This search runs through 9 films that contain germanium one at a time, calculating the work function with LDA in the unnamed plane-wave code, until one gives 4.822 eV within 0.030 eV. Each candidate has a mean nearest-neighbour distance from earlier calculations. These are listed below.

```
candidate	crystal structure	film	mean nearest-neighbour distance (Å)
Ni2SiGe(100)	P2_1	13.6 Å	2.31
Ni4PtSi2Ge(100)	–	9 Å, Pt at the surface	2.28
TaAlGe(0001)	–	9 Å, Al at the surface	2.61
Pa3Ge2C4(001)	–	9 Å, Ge at the surface	1.97
GeSn(11-20)	NiAs type	9.7 Å	2.79
Si2Ge3C(100)	Imm2	5.5 Å	2.04
Ni3SiGe2(100)	–	8 Å, Si at the surface	2.28
Ni4Si2GeSn(100)	–	9 Å, Sn at the surface	2.31
TaGeC2(10-10)	P6_3mc	5.6 Å	1.96
```

Among films that contain germanium, a larger mean nearest-neighbour distance has mostly gone with a smaller work function in earlier results. The search uses this as a guide. The first candidate is TaAlGe(0001). Its work function comes out as 4.387 eV. Too low. A crystal with a smaller mean nearest-neighbour distance is chosen, Ni3SiGe2(100) (2.28 Å), and gives 4.977 eV. Since the value is above the target, the search moves to a larger mean nearest-neighbour distance. Ni2SiGe(100), at 2.31 Å, yields 4.821 eV. This crystal is the one sought, and the search stops after three runs.